Finding a crystal with a chosen minimum direct gap among crystals that contain magnesium

Search over 13 crystals that contain magnesium for a minimum direct gap of 1.880 eV, within 0.100 eV. One SCAN calculation per candidate, run in VASP. Geometry relaxation was done separately, with PBEsol.

The mean atomic mass is already known for every candidate:

| candidate | structure | mean atomic mass (u) |
|---|---|---|
| Mg2CrSO8 | Amm2 | 21.7 |
| Mg2AsI | P3m1 | 62.6 |
| MgCdS2 | P3m1 | 50.2 |
| Mg2Ge | antifluorite | 40.4 |
| BaMg2Sb2 | P-3m1 | 85.9 |
| MgGeO3 | R32 | 29.0 |
| Mg2SeS | Pmmn | 39.9 |
| MgZn2O3 | I-4m2 | 33.8 |
| CaMgC2O6 | R-3 | 18.4 |
| LaMg2TaO6 | C2/m | 46.4 |
| MgCdC2O6 | R-3 | 25.7 |
| MgZn7O8 | Pm | 38.1 |
| Mg2CrMoO8 | Amm2 | 27.0 |

For crystals that contain magnesium, earlier results link mean atomic mass and minimum direct gap: where the mean atomic mass is higher, the minimum direct gap is mostly smaller. This sets the order of the search.

Run 1, Mg2CrSO8: 2.821 eV.

Above target. Next is MgZn2O3, with a higher mean atomic mass of 33.8 u: 1.888 eV.

This crystal meets the target within the tolerance. The search stops here.